For 16 crystals of space group Cm, the minimum direct gap is calculated successively with TPSS in VASP until one is found with a value of 2.272 eV, within 0.100 eV. The crystal structures used in these calculations had previously been relaxed with PBEsol.

The following table lists the candidates together with their mean atomic mass, which is already known.

```
candidate,mean atomic mass (u)
Mg2Zn2SiGeO8,29.15
Zn10TeSe8S,72.26
ScAl4InN6,29.31
AlGaO3,28.94
MgZrAl4N6,25.62
MgZn3SeS3,49.45
AlGaB2N4,21.79
Ge3SnS4,58.10
LaAs3O8,40.97
Sc4InBN6,32.46
Cd3SeS2,80.05
Y2HfGeO7,49.18
AlGa2InSe6,75.51
MgAl4SnN6,27.92
Sc4GaInN6,37.37
B3PN2,15.24
```

Among crystals of space group Cm, previous calculations indicate that a higher mean atomic mass generally accompanies a smaller minimum direct gap. The search is directed accordingly. Starting with LaAs3O8, the calculated minimum direct gap amounts to 2.697 eV. As the result is too high, MgZn3SeS3 is chosen next, its mean atomic mass of 49.45 u being higher. It produces 2.220 eV. The value lies within the tolerance of the target, and the crystal sought has been identified after two runs.